**Crystals that contain scandium: search for a given minimum direct gap**

The question was which of 11 crystals that contain scandium has a minimum direct gap of 2.994 eV, within 0.090 eV. We calculated the minimum direct gap for one candidate at a time with LDA in SIESTA. The structures used here had been relaxed beforehand with r2SCAN. The mean atomic mass was already known for every candidate and is listed below.

| candidate | mean atomic mass (u) |
|---|---|
| Ba2ScNbO6 (P4/mmm) | 50.9 |
| ScAlO3 (Cm) | 24.0 |
| YScSi2O7 (C2) | 27.5 |
| Sc3GaIn4N8 (P3m1) | 48.5 |
| Sr2ScNbO6 (P4/mmm) | 40.9 |
| Sc2AlInN4 (C2/m) | 36.0 |
| ScIn5N6 (P-4m2) | 58.6 |
| Sc2Al3BN6 (Cm) | 22.1 |
| Sc4InBN6 (P3m1) | 32.5 |
| Sc4Al3N7 (R-3m) | 25.6 |
| ScNbPb2O6 (P4/mmm) | 64.8 |

Earlier results had shown that, for crystals that contain scandium, the mean atomic mass and minimum direct gap mostly move in opposite directions, a higher mean atomic mass going with a smaller minimum direct gap. This informed the choice.

First calculated was ScNbPb2O6, with a minimum direct gap of 1.358 eV. This was too low, so a crystal with a lower mean atomic mass came next: Sc3GaIn4N8, whose mean atomic mass is 48.5 u. It gave 0.931 eV. The result for Sc3GaIn4N8 moved away from the target, against the rule of thumb, so the mean atomic mass was not all that counted. The search went on. Since the result was too low, we chose Sc4Al3N7, with a lower mean atomic mass (25.6 u). Its result was 1.544 eV. The result fell short of the target, so we went to Sc2Al3BN6, whose mean atomic mass of 22.1 u is lower. It gave 2.955 eV. It was within the tolerance, so this crystal was the one sought and the search stopped.